Calculations with PBEsol, performed in VASP, are used to locate the biaxial strain in the (0001) plane at which ZnSiO3 (R32) has a minimum direct gap of 3.669 eV, within 0.007 eV. Calculations are available only at the following settings: -1.5, -1, -0.5 and 0 %.

At -0.5 %, the starting point, the calculation returns 3.624 eV.
This is too low, and a single run does not show which way to go, so a second run is made at -1.5 %. It gives 3.713 eV.
The two latest results, joined by a straight line, suggest about -1.01 %. At -1 %, the closest available value, the calculation gives 3.670 eV.
The value is acceptably close to 3.669 eV, and no further runs are required.